Among 8 crystals of space group P6_222, one with a minimum direct gap of 9.88 eV, within 0.30 eV, was to be found. Candidates were calculated one at a time with GLLB-SC in GPAW 26.7.0. Before these calculations, the structures were relaxed with PBEsol. The mean atomic mass is already known for every candidate and is listed below:

\begin{tabular}{lr}
\hline
candidate & mean atomic mass (u) \\
\hline
CdF2 & 50 \\
SiS2 & 31 \\
TiO2 & 27 \\
MoSi2 & 51 \\
SnS2 & 61 \\
BeF2 & 16 \\
SiSe2 & 62 \\
ZnF2 & 34 \\
\hline
\end{tabular}

Earlier results for crystals of space group P6_222 show that those with a higher mean atomic mass mostly have a smaller minimum direct gap, and this was used to guide the choice of candidates. For SiSe2, the first candidate, the minimum direct gap came out as 2.15 eV. To bring the result up, SiS2 was taken next, as its mean atomic mass of 31 u is lower. It gave 3.78 eV. Too low a result was obtained, and the next candidate, BeF2, was picked for its lower mean atomic mass of 16 u. Its result is 14.63 eV. From a straight line through the last two results, a mean atomic mass of about 23 u would be needed. TiO2, with 27 u, is the closest of those left and gave 5.94 eV. Based on the runs so far and the rule that guided them, a mean atomic mass between 16 u and 27 u would be required. None of the remaining candidates lies in that interval, so the search has been ended. TiO2 came closest, at 5.94 eV.